Calculations with PBEsol in GPAW 26.7.0 are used to find the strain along [110] under uniaxial stress at which BaSnO3 (cubic perovskite) has a volume per atom of 13.914 Å³, within 0.010 Å³. No settings other than -1.5, -0.75, 0, +0.75 and +1.5 % can be used for runs.

At -0.75 %, a value of 13.965 Å³ is obtained in the first run.

The value obtained so far is too high. Since stretching a crystal usually gives it more volume, -1.5 % was run next, and 13.911 Å³ was obtained.

The tolerance is met, and the search is concluded after two runs.

Exactly 13.914 Å³ is estimated, by interpolation, to be reached at about -1.458 %.